The search described here concerns the pressure at which the change in volume per atom of Cu3Au (Cu3Au type) attains -5.78 %, allowing a deviation of 0.30 %. It relies on calculations with PBEsol, run in VASP. Calculations can be performed only at the following settings: 4, 8, 12 and 16 GPa.

The first run, at 8 GPa, gives -4.12 %. The value exceeds the target, but one run gives no indication of the direction to take. A second run at 4 GPa gives -2.19 %. A straight line through the last two runs reaches the target at about 11.4 GPa. The nearest available setting is 12 GPa, which gives -5.83 %. The value falls within the accepted tolerance, which brings the search to an end after three runs.

For reference, the runs are tabulated below in the order of their execution.

```
pressure (GPa)	change in volume (%)
8	-4.12
4	-2.19
12	-5.83
```